Searching among crystals that contain cadmium for a given volume per atom

Which of 12 crystals that contain cadmium has a volume per atom of 9.80 Å³, within 0.90 Å³? To find out, the volume per atom is calculated with LDA in SIESTA for one candidate at a time.

Already available for all candidates is the mean atomic mass, listed in the following table.

```
candidate,structure,mean atomic mass (u)
CdHgTeSe,Pmm2,129.9
Mg2CdO3,C2/m,34.8
CdPbTe2,P-6m2,143.7
ZnCd3O4,Pm-3m,58.3
Mg2CdSe2S,Cmc2_1,58.5
Cd4Sn2Te3Se3,P3m1,108.9
Cd2HgSeS2,P3m1,94.8
ZnCdSe2O6,P2_1/c,43.2
MgZn2CdS4,P3m1,49.5
Zn3Cd3Te5S,Cm,100.3
CdZnS2,P-4m2,60.5
Cd4Pb2Te3Se3,P3m1,123.6
```

For crystals that contain cadmium, earlier results link a higher mean atomic mass to a larger volume per atom in most cases. The choice of the next candidate follows this rule. Calculated first, CdHgTeSe has a volume per atom of 31.04 Å³. With the last value too high, ZnCdSe2O6 is taken next, as its mean atomic mass (43.2 u) is lower. The calculation yields 11.67 Å³. Fitting a straight line to the last two results gives about 34.8 u as the mean atomic mass for the target. With 34.8 u, Mg2CdO3 is the nearest candidate left, and it comes out at 10.37 Å³. Here the target of 9.80 Å³ is met, and the crystal in question has been found after three runs.